The question is this. At which biaxial strain in the (0001) plane does the mean nearest-neighbour distance of Ti2VSe2S4 (P3m1) reach 2.408 Å, within 0.001 Å? We answer it with calculations using PBE+D3(BJ) in the unnamed plane-wave code. The available settings are limited to -3, -2, -1 and 0 %. Other settings cannot be computed.

The first run, at -1 %, gives 2.410 Å.

Here the result is too high. Since stretching a crystal usually moves its atoms apart, we can tell where to look rather than guess. The next run uses -3 %, and it yields 2.398 Å.

Since the target falls between the values at -3 % and -1 %, we try -2 %, a setting in between. The result is 2.404 Å.

The settings -2 % and -1 % are neighbours, and the target of 2.408 Å lies between their results. Neither result is within the tolerance, though. The closest is -1 %, with 2.410 Å. A straight line between the two results reaches the target at about -1.3 %.